**A search among crystals that contain tellurium for a prescribed band gap**

Objective: one of 11 crystals that contain tellurium with a band gap of 0.59 eV, to within 0.06 eV. Method: vdW-DF2 in SIESTA, one candidate per run. Input structures were relaxed with r2SCAN in a separate step. For guidance, the already known mean atomic mass of the candidates is tabulated below.

| candidate | structure | mean atomic mass (u) |
|---|---|---|
| Lu2GeTe | I-42d | 138 |
| Hg6TeSe3S2 | P3m1 | 136 |
| Tl2GeTe | I-42d | 152 |
| Sn3TeSe2 | P-3m1 | 107 |
| Hg8Te7Se | Pmm2 | 161 |
| ReTe2 | Pa-3 | 147 |
| Sc2GeTe | I-42d | 73 |
| Mg2TeS | R-3m | 52 |
| Sr2TeS | R-3m | 84 |
| Zn2CdTe2Se | Cm | 96 |
| Ca2TeS | R-3m | 60 |

Candidates are ordered using a trend found earlier for crystals that contain tellurium, in which a higher mean atomic mass mostly goes with a smaller band gap. The first candidate, Hg8Te7Se, gives a band gap of 0.00 eV. The value falls short of the target. Hg6TeSe3S2, whose mean atomic mass is lower at 136 u, is calculated next. It gives 0.00 eV. The last value lies below the target. Moving to a lower mean atomic mass, Zn2CdTe2Se (96 u) is calculated, and 0.59 eV is obtained. This crystal meets the criterion. The search ends after three runs.